**Adjustment of pressure to reach a target mean nearest-neighbour distance in TaS2 (CdI2 type)**

Calculations with r2SCAN+rVV10 in VASP are used to find the pressure at which the mean nearest-neighbour distance of TaS2 (CdI2 type) comes to 2.4581 Å, to within 0.0010 Å. Calculations are available only at 0, 2, 4 and 8 GPa.

At 0 GPa, the starting point, the calculation gives 2.4687 Å. Pressure usually brings the atoms closer together, as is known. As the value so far is too high, the search continues with 2 GPa, which produces 2.4609 Å. The target has not yet been reached, although the last step went the right way. The next calculation is carried out beyond the previous setting, at 8 GPa, giving 2.4409 Å. The results at 2 GPa and 8 GPa lie on either side of the target. A run at 4 GPa, which falls between them, gives 2.4537 Å. Although 2.4581 Å lies between the results for 2 GPa and 4 GPa, which are adjacent among the available settings, both results lie outside the tolerance. The best available setting is therefore 2 GPa, with 2.4609 Å. Linear interpolation between the two gives approximately 2.8 GPa as the point where the target would be met.